Calculations with r2SCAN in the unnamed plane-wave code are made for one candidate after another, to find which of 14 crystals of three elements has a density of 7.253 g/cm³ within 0.300 g/cm³. The mean atomic mass is already known for each candidate and is listed below.

| candidate | mean atomic mass (u) |
|---|---|
| TaNb2Ru3 (P4/mmm) | 111.66 |
| BaTiO3 (P6_3/mmc) | 46.64 |
| Bi2TeO2 (I4/mmm) | 115.51 |
| NaLuSe2 (R-3m) | 88.98 |
| Cu2AgAu (I4/mmm) | 107.98 |
| Fe2Co3Pt3 (Fmmm) | 109.22 |
| TiAlAg2 (Cmcm) | 72.65 |
| ScZnSi (P-6m2) | 46.14 |
| LaInRh (P-62m) | 118.88 |
| TiGeO4 (P2_1/c) | 30.75 |
| La2PbO4 (Cmcm) | 78.43 |
| GeSn2P4 (P2_1/m) | 61.99 |
| Ti2Nb4C3 (P-3m1) | 55.93 |
| Sn2PbO4 (P4_2/mbc) | 72.66 |

Previous calculations on crystals of three elements show a tendency for the density to be higher when the mean atomic mass is higher, and this informs the selection.

1. The first candidate is GeSn2P4, whose density comes out as 3.753 g/cm³.
2. The value lies below the target. The next candidate has a higher mean atomic mass: Cu2AgAu, at 107.98 u, which gives 12.410 g/cm³.
3. Drawing a straight line through the two latest results gives a mean atomic mass of about 80.58 u. La2PbO4, with 78.43 u, is closest among those left and yields 7.256 g/cm³.

This crystal is the one sought, and the search ends here.